This entry searches 11 crystals that contain calcium for an effective electron mass of 0.678 mₑ, within 0.030 mₑ. Each candidate is calculated in turn with r2SCAN+D4 in the unnamed code.

For each candidate, the band gap is known from earlier calculations. The values follow.

| candidate | band gap (eV) |
|---|---|
| SrCaO4 (C2/m) | 3.56 |
| CaMg2As2 (P-3m1) | 1.66 |
| Ca3Mg3N4 (C2) | 1.22 |
| Ca2ZnO3 (P-3m1) | 3.81 |
| SrCa2O3 (Immm) | 3.41 |
| CaMg2Sb2 (P-3m1) | 1.18 |
| CaMg5N4 (C2) | 1.68 |
| CaMg2Bi2 (P-3m1) | 1.10 |
| CaMg2N2 (P-3m1) | 2.82 |
| Ca2MgO3 (P-3m1) | 4.59 |
| BaCaO4 (P2_1/c) | 3.47 |

Earlier data on crystals that contain calcium link the band gap to the effective electron mass. A larger band gap there mostly means a larger effective electron mass. This directs the search. Starting with CaMg2N2 gives 0.249 mₑ. Below the target. The search turns to Ca2MgO3, whose band gap is 4.59 eV, a larger value. Its result is 0.684 mₑ. This crystal is the one sought. The search ends.